The aim is to find the pressure at which Y2Al3BN6 (Cm) has a mean nearest-neighbour distance of 1.837 Å, to within 0.001 Å. Runs are made with PBE in the unnamed plane-wave code. The calculations are limited to 0, 1.5, 3, 4.5 and 6 GPa, and no other settings are possible.

We start at 0 GPa and obtain 1.840 Å. The value so far is too high. Since pressure usually brings the atoms closer together, the next setting should lie on the side that corrects this, so the next run uses 3 GPa. It gives 1.832 Å. From the last two results, a straight line meets the target at roughly 1.1 GPa. The run at 1.5 GPa, the closest available, gives 1.836 Å. Since this lies within the tolerance, the setting is accepted and the search ends.